**Finding a crystal with a given change in volume per atom among point defects in crystals that contain molybdenum**

Below, 8 point defects in crystals that contain molybdenum are examined one at a time until one has a change in volume per atom within 0.060 % of 1.120 %. Each change in volume per atom is calculated with PBE+D3(BJ) in VASP.

We already have the distance to the site's neighbours of every candidate from earlier calculations. These values are:

```
candidate   crystal structure                                                               defect  mean distance to neighbours (Å)
Mo2SeS3                Pmn2_1                                                             12.5% Fe                            2.333
WMoTe2Se2                P3m1                                           Br-doped, cell of 24 atoms                            2.620
Mo4Te3SeS4               P3m1                                                               25% Cl                            2.557
MoSeS                    P3m1                                           Bi-doped, cell of 36 atoms                            2.897
Mo4SeS7                    Pm                                                             14.3% As                            2.536
WMoSe4                  P-3m1                                                             16.7% Nb                            2.567
MoS2                 P6_3/mmc                     12.5% Nb, +1% biaxial strain in the (0001) plane                            2.431
MoTeS                   P-3m1  N-doped, −0.8% biaxial strain in the (0001) plane, cell of 24 atoms                            1.994
```

In earlier results for point defects in crystals that contain molybdenum, the change in volume per atom was mostly larger when the distance to the site's neighbours was larger. The next candidate is chosen with this in mind.

The search begins with WMoSe4 with 16.7% Nb, and the result is 0.248 %.

Too low. Moving to a larger distance to the site's neighbours, the search takes Bi-doped MoSeS, at 2.897 Å, which returns 1.139 %.

This crystal meets the target of 1.120 %, and the search stops after two runs.